# Dependence of the density of Ta2MoC3 (C2/m) on strain along [001] under uniaxial stress

At which strain along [001] under uniaxial stress does Ta2MoC3 (C2/m) reach a density of 12.67 g/cm³, within 0.01 g/cm³? This is determined by calculations with PBEsol in VASP 6.6.1. The permitted settings are -1.5, -0.75, 0, +0.75 and +1.5 %. No other values can be requested.

Starting value: 12.76 g/cm³ at 0 %.

Value so far: too high. Physically, stretching a crystal usually lowers its density. The search therefore moves to +0.75 %, with the result 12.71 g/cm³.

A straight line through the last two runs reaches the target at about +1.35 %. The nearest available setting is +1.5 %, which gives 12.67 g/cm³.

The result matches 12.67 g/cm³ within the tolerance. The search ends after three runs.

The following table lists every run described above, in order of execution.

```
strain (%)  density (g/cm³)
0                     12.76
0.75                  12.71
1.5                   12.67
```